**Identifying a crystal among titanium vacancies with a required defect formation energy**

Among 10 titanium vacancies, a crystal with a defect formation energy of 8.23 eV, within 0.50 eV, is sought. The candidates are calculated individually with PBEsol in the unnamed plane-wave code.

The table below lists the outward shift of the neighbours of each candidate, taken from previous calculations.

\begin{tabular}{lrrr}
\hline
candidate & crystal structure & defect & mean outward shift of neighbours (Å) \\
\hline
HfTi3Si8 & C222 & Ti vacancy (site 2 of 2), cell of 35 atoms & 0.0 \\
HfTiN & Cmmm & Ti vacancy, cell of 23 atoms & 0.0 \\
Ti5Al2C3 & R-3m & Ti vacancy (site 1 of 3), cell of 39 atoms & 0.1 \\
HfTi5N6 & C2/m & Ti vacancy (site 2 of 3), cell of 23 atoms & 0.1 \\
ZrHf2TiC2N2 & P4/mmm & Ti vacancy, cell of 31 atoms & 0.1 \\
Hf2Ti3C2N3 & R3m & Ti vacancy (site 3 of 3), cell of 39 atoms & 0.1 \\
HfTiSi4 & F222 & Ti vacancy, cell of 35 atoms & 0.0 \\
HfTi3O8 & C222 & Ti vacancy (site 1 of 2), cell of 35 atoms & 0.2 \\
Ti7NbN8 & C2/m & Ti vacancy (site 2 of 4), cell of 31 atoms & 0.1 \\
TiO2 & Imma & Ti vacancy, +3\% biaxial strain in the (100) plane, cell of 29 atoms & 0.2 \\
\hline
\end{tabular}

In earlier results for titanium vacancies, the outward shift of the neighbours and the defect formation energy mostly rise together, so that a larger outward shift of the neighbours tends to accompany a higher defect formation energy. This informs the choice of candidate.

1. Calculation begins with the Ti vacancy in TiO2, which gives 15.56 eV.
2. The last value being too high, the Ti vacancy in Ti5Al2C3 follows, with a smaller outward shift of the neighbours of 0.1 Å. It returns 8.03 eV.

This crystal therefore meets the requirement, and the search concludes after two runs.